## Search over strain along [001] under uniaxial stress for a target volume per atom of SiGe2C (P-4m2)

At which strain along [001] under uniaxial stress does the volume per atom of SiGe2C (P-4m2) reach 16.198 Å³, within 0.010 Å³? Calculations with PBEsol in Quantum ESPRESSO 7.5 are used to find it. Calculations are limited to -3, -2, -1 and 0 %.

The first run, at −2 %, gives 16.131 Å³.

Because stretching a crystal usually gives it more volume, a value that is too low calls for a move toward 0 %. That run gives 16.271 Å³.

A linear estimate from the last two runs puts the target near −1.0 %. The next run is at −1 %, the closest setting available, and gives 16.199 Å³.

This is within the tolerance, and the search ends after three runs.

The table lists every run above in the order of execution.

| strain (%) | volume per atom (Å³) |
|---|---|
| −2 | 16.131 |
| 0 | 16.271 |
| −1 | 16.199 |